The volume per atom of K2PtBr4 (P4/mmm) as a function of the biaxial strain in the (001) plane

The question is at which biaxial strain in the (001) plane the volume per atom of K2PtBr4 (P4/mmm) reaches 32.92 Å³, within 0.10 Å³. Calculations with PET-MAD-S 1.6 in UPET provide the answer. Calculations are available only at -2, -1, 0, +1 and +2 %, so the search is confined to these settings.

The search begins at 0 %, where the value is 33.64 Å³. It is known that stretching a crystal usually gives it more volume. As the result so far was too high, the search continued with −2 %, yielding 32.64 Å³. According to a linear estimate from the last two runs, the target lies near −1.4 %. At −1 %, the nearest setting available, the calculation yields 33.13 Å³. No available setting meets the target of 32.92 Å³ within the tolerance. It falls between the results of the adjacent settings −2 % and −1 %, of which −1 % comes closest with 33.13 Å³. Linear interpolation between them places the target at roughly −1.4 %.